To find the thickness of a film with (001) faces that gives ZrAs2 (Pnma) a work function of 4.840 eV (within 0.030 eV), we ran a series of PBEsol calculations in GPAW. Keep in mind that the calculations are available at 4.5, 9, 13.5 and 18 Å and at no other settings.

A first calculation at 18 Å returns 4.277 eV. We began at the edge of the range of settings, and the value fell short. The search can only continue on the remaining side, and the next candidate is 9 Å, giving 4.331 eV. Since the last step moved toward the target without reaching it, we go further, to 4.5 Å, and obtain 4.860 eV. This is acceptably close to the target of 4.840 eV, so the search is complete.